Solution: choosing the biaxial strain in the (001) plane that gives FeCo2 (C2/m) its wanted density of states near the Fermi level

The task is to find the biaxial strain in the (001) plane at which FeCo2 (C2/m) has a density of states near the Fermi level of 1.031 states/eV per atom, within 0.007 states/eV per atom. The runs use PW91 in SIESTA. All structures come from an earlier relaxation with PBEsol, a different method. Results can be obtained for -1.5, 0, +1.5 and +3 %, and for no other settings.

Run one is made at 0 % and gives 0.892 states/eV per atom. Since the value is too low and a single run gives no direction, a second run follows at +1.5 %, with 0.945 states/eV per atom. Drawing a straight line through the last two results puts the target at about +3.9 %, so +3 % is run next and gives 1.031 states/eV per atom. That result is close enough to the target of 1.031 states/eV per atom, and the search stops after three runs.